This search looks for the biaxial strain in the (001) plane that gives MgSe (zinc blende) an extinction coefficient at 193 nm of 1.801, allowing 0.009. All runs are done in VASP with r2SCAN. The settings at which a run can be performed are -3, -1.5, 0, +1.5 and +3 %, and no intermediate values are available.

The first run, at +1.5 %, gives 1.747.

The value is too low. With a single run the direction is unknown, so a second run follows at −1.5 %, giving 1.859.

The last two runs define a straight line that meets the target at about +0.1 %. At 0 %, the nearest setting available, the result is 1.802.

The result matches 1.801 within the tolerance. The search ends here.